Using GPAW with PBE, we determine the biaxial strain in the (110) plane at which the volume per atom of ZrHfO4 (P-4m2) comes to 11.334 Å³, allowing a tolerance of 0.020 Å³. Runs are limited to -0.5, 0, +0.5 and +1 %, and no intermediate settings are available.

A first calculation is made at -0.5 % and gives 11.293 Å³. So far the value is too low. It is known that stretching a crystal usually gives it more volume. The search therefore moves to +0.5 %, which gives 11.476 Å³.

Since the results at -0.5 % and +0.5 % bracket the target, we choose 0 %, which lies between the two, and obtain 11.384 Å³. No setting meets the tolerance. The target of 11.334 Å³ lies between the results for the neighbouring settings -0.5 % and 0 %, but neither is close enough. The closer of the two is -0.5 %, with 11.293 Å³, and a straight line between the two results reaches the target at about -0.27 %.